The aim is to find the strain along [100] under uniaxial stress that gives Ba3SrSn4O12 (Pmm2) a band gap of 1.329 eV, within 0.010 eV. This is worked out with a series of calculations using PBEsol in GPAW. The possible settings are -2.4, -1.2, 0 and +2.4 %. Runs at other values are not an option.

To begin with, a run at +2.4 % gives 1.131 eV. The opening run sat at one end of the range of settings, and its value was too low. With only one direction left to explore, we move to 0 %, which produces 1.281 eV. The linear estimate from the last two runs is about -0.8 %. The nearest setting to that is -1.2 %, and the run there gives 1.331 eV. That is within the tolerance, so the search ends here after three runs.